### Screening point defects in crystals that contain oxygen for a target change in volume per atom

Among 12 point defects in crystals that contain oxygen, one with a change in volume per atom of -2.184 % ± 0.400 % is sought. Each candidate is calculated in turn, using PET-MAD-S 1.6 in UPET 0.3.1. Distance to the site's neighbours from earlier calculations, by candidate:

| candidate | crystal structure | defect | mean distance to neighbours (Å) |
|---|---|---|---|
| SrSnO3 | Imma | 16.7% Cl | 2.70 |
| GeO2 | rutile | 12.5% Sb | 1.97 |
| CaMo2PbO8 | I-4 | Ta-doped, cell of 24 atoms | 1.87 |
| HfTiW2O8 | Cmm2 | 12.5% H | 1.93 |
| InSnO4 | I-4m2 | Ge-doped, cell of 30 atoms | 1.90 |
| La2BiO2 | I4/mmm | Sb-doped, cell of 25 atoms | 3.96 |
| ZnO | wurtzite | 12.5% Ga | 1.89 |
| Ti4O5 | I4/m | Pb-doped, cell of 36 atoms | 2.41 |
| LiCuOs2O6 | R32 | Ni-doped, cell of 40 atoms | 1.98 |
| WO3 | P-42_1m | V-doped, cell of 32 atoms | 1.92 |
| IrO2 | Pa-3 | 12.5% P | 1.99 |
| Sr2TiNbO6 | I4/m | Ca-doped, cell of 30 atoms | 2.78 |

For point defects in crystals that contain oxygen, earlier results indicate that distances to the site's neighbours and changes in volume per atom mostly rise together. Candidates are chosen accordingly. Pb-doped Ti4O5 is calculated first: 5.458 %. Too high. Next is Ta-doped CaMo2PbO8, with the smaller distance to the site's neighbours of 1.87 Å, giving -3.291 %. The last two results, joined by a straight line, place the target near a distance to the site's neighbours of 1.94 Å. HfTiW2O8 with 12.5% H, with 1.93 Å, is closest of those left. Result: -1.958 %. This crystal is the one sought. Search complete.